Exercise: at which pressure does the lattice parameter a of AgAsSe2 (R-3m) reach 3.8847 Å, within 0.0010 Å? Calculations with r2SCAN in the unnamed plane-wave code answer this. We may compute the crystal at 0, 0.5, 1, 1.5 and 2 GPa and at no other setting.

The first run, at 2 GPa, gives 3.8634 Å. So far the result is too low, and pressure usually shortens the lattice parameters. This points to 1 GPa, which gives 3.8775 Å. Drawing a straight line through the last two points puts the target near 0.49 GPa. We run the nearest setting, 0.5 GPa, and get 3.8849 Å. This lies within the tolerance, so the search ends after three runs.